Calculations with rigid-ion Morse in LAMMPS were used to find the biaxial strain in the (11-20) plane that brought the in-plane stress of MgZnO2 (R-3m) to 2.626 GPa, within 0.500 GPa. We could run the calculations at -1.5, -0.75, +0.75 and +1.5 %, and at no other settings.

A first calculation at −1.5 % gave −5.728 GPa. So far the result was too low. It is known that more stretching needs more tensile stress. On that basis +0.75 % was chosen next. It gave 2.639 GPa. The search ended here, since the result was inside the tolerance. Total: two runs. Interpolated between runs: exactly 2.626 GPa at about +0.747 %.